I look for the biaxial strain in the (001) plane that gives ScTaPb2O6 (Pmm2) a strain normal to the plane of 1.675 %, within 0.100 %. Method: MACE-MPA-0, run in MACE 0.3.16. My choice is limited to -1, -0.5, +0.5 and +1 %.

I begin with +1 % and get -1.153 %. I need to correct a value that is too low. Given that a crystal that is stretched in a plane usually gets thinner across it, the setting to try is +0.5 %. It yields -0.613 %. Closer, not there yet. I continue to -0.5 % and get 0.790 %. The last two points, joined by a straight line, put the target near -1.13 %. Closest available: -1 %. It gives 1.728 %. That meets the target of 1.675 %, and I end the search.

All runs described above are listed below in the order I made them.

| strain (%) | normal strain (%) |
|---|---|
| 1 | -1.153 |
| 0.5 | -0.613 |
| -0.5 | 0.790 |
| -1 | 1.728 |